Finding the right biaxial strain in the (0001) plane for a chosen mean nearest-neighbour distance in CdAs2O6 (P-31m)

Calculations with PBEsol, run in VASP, are used here to find the biaxial strain in the (0001) plane that brings the mean nearest-neighbour distance of CdAs2O6 (P-31m) to 1.9083 Å within 0.0010 Å. The calculations can only be run at a fixed set of settings: -1.5, -0.75, 0, +0.75 and +1.5 %.

A first calculation is made at +1.5 %. It returns 1.9151 Å. It is well established that stretching a crystal usually moves its atoms apart. Given that the current value is too high, +0.75 % is the natural next choice, and it yields 1.9084 Å. Close enough: the search is complete.